We look for the uniaxial strain along x that gives BN (wurtzite) a volume per atom of 6.05 Å³, to within 0.01 Å³. Each run is a PBEsol calculation in the unnamed code. The choice of settings is fixed. Calculations can be done at 0, +0.6, +1.2, +1.8, +2.4 and +3 %, and at no other values.

At 0 %, the first run gives 5.88 Å³. Here the result is too low. It is known that stretching a crystal usually gives it more volume. Following this, we try +1.8 %. It yields 5.98 Å³. By a straight line through the last two points, the target lies at about +3.06 %. The run at +3 %, the nearest setting, gives 6.05 Å³. That is close enough to 6.05 Å³. The search stops after three runs.